## Screening of crystals that contain arsenic for a given Debye temperature

Among 13 crystals that contain arsenic, we seek one with a Debye temperature of 430.59 K within 8.00 K. The calculations use PET-OMat-S as implemented in UPET, one candidate at a time.

The mean atomic mass is already known for every candidate, as listed below.

```
candidate     structure  mean atomic mass (u)
SrGa2As2         P2_1/c                    75
AlIn5As3P3         P3m1                    77
Al6As5P              Pm                    47
Al5GaAs3P3         Pmm2                    44
AlIn5Sb3As3        P3m1                    99
AlTlAsP          Pmn2_1                    84
YRhAs            I4_1md                    89
GaIn2As2P5          R3m                    60
Al2CuAsTe2        I-4m2                    75
Al2AsP            P-4m2                    40
AlGa2As3             Pm                    65
Al2InB3SbAs5         Cm                    58
PtAs2              Pa-3                   115
```

The choice of candidates follows a trend in earlier results for crystals that contain arsenic. There, a higher mean atomic mass mostly comes with a lower Debye temperature.

1. Our first candidate, AlIn5As3P3, yields 277.79 K.
2. The result is too low. We therefore pick a crystal with a lower mean atomic mass: Al2AsP, at 40 u. It gives 444.11 K.
3. We draw a straight line through the last two results. It places the target near a mean atomic mass of 43 u. The nearest remaining candidate, Al5GaAs3P3 at 44 u, gives 426.03 K.

This crystal is therefore the one sought, and the search ends.